**Adjusting the strain normal to the plane of ZrSi (NiAs type) by biaxial strain in the (0001) plane**

We want to find the biaxial strain in the (0001) plane at which the strain normal to the plane of ZrSi (NiAs type) comes to -0.7 %, to within 0.1 %, and use PBEsol calculations in Quantum ESPRESSO 7.5 for this purpose. We cannot choose the setting freely, because runs are possible only at -1.6, -0.8, +0.8 and +1.6 %.

A first calculation at +1.6 % yields -1.3 %.

Our current result is too low. We know from physics that a crystal that is stretched in a plane usually gets thinner across it. This points to +0.8 % as the next setting, and the calculation gives -0.7 %.

With this value inside the tolerance, the search is complete after two runs.